### PbSe (Cmcm): finding the number of layers that gives the wanted band gap

At which number of layers does the band gap of PbSe (Cmcm) reach 0.93 eV, within 0.02 eV? I answered this with rev-vdW-DF2 calculations in Quantum ESPRESSO 7.5. Runs are possible at 1, 2, 3 and 4 layers and at no other settings.

The first run, at 2 layers, gives 1.11 eV.

Since the result is too high and I could not yet tell which way to move, I tried 4 layers: 0.92 eV. This meets the target of 0.93 eV within the tolerance, and I stopped after two runs.